**Biaxial strain in the (0001) plane needed to reach a target volume per atom in Ta5Al2C3 (R-3m)**

For Ta5Al2C3 (R-3m), the question is which biaxial strain in the (0001) plane gives a volume per atom of 13.510 Å³, within 0.030 Å³. Calculations with r2SCAN, run in VASP, are used to answer it. For this question, results exist at -2, -1, 0, +1 and +2 % only.

We begin at 0 %, where the calculation gives 13.674 Å³. Because stretching a crystal usually gives it more volume, a result that is too high tells us which side to search on. The next run uses -1 % and gives 13.492 Å³.

This is close enough to 13.510 Å³ to stop, after two runs in total. Exactly 13.510 Å³ would lie at about -0.90 %, according to an interpolation between the runs.